Find one of 13 films that contain gallium whose ionisation energy is 5.60 eV, within 0.04 eV. You compute the candidates one after another using PBE in GPAW 26.7.0. For each candidate we already know the band gap from previous calculations, as the table shows.

```
candidate          crystal structure    film  band gap (eV)
Ga2BAs3(11-20)                  P3m1   7.7 Å          0.781
Ga3BiAs2(100)                  I-4m2   8.5 Å          0.275
Ga2PN(11-20)                     R3m   3.6 Å          2.493
AlGaInAs3(100)                  Imm2   8.3 Å          1.052
Ga2TeS2(100)                  I4_1md  14.5 Å          1.809
Ga2InSb2As(11-20)               P3m1   8.8 Å          0.761
Ga5Sb2As3(010)                    Cm   8.4 Å          0.881
Al2GaSbAs2(11-20)               P3m1   8.4 Å          0.953
GaBAs2(11-20)                    R3m   3.7 Å          1.372
Ga3SbAs2(010)                   Imm2  18.8 Å          0.379
LiGaTe2(11-20)                   R3m  19.8 Å          0.268
Al2GaSb3(11-20)                 P3m1   8.8 Å          0.768
LiGaSe2(11-20)                   R3m   4.1 Å          2.590
```

Among films that contain gallium, those with a larger band gap mostly have a higher ionisation energy in earlier results, and this guides our choice.

For GaBAs2(11-20), the first candidate, you obtain 5.46 eV. Too low, so you choose Ga2TeS2(100), whose band gap is larger at 1.809 eV. The calculation gives 5.33 eV. With Ga2TeS2(100), the value moves the wrong way. The band gap does not tell the whole story, so you keep searching. To raise the value, you take Ga2PN(11-20), with a larger band gap (2.493 eV), and obtain 5.58 eV. That matches the target of 5.60 eV, and the search ends after three runs.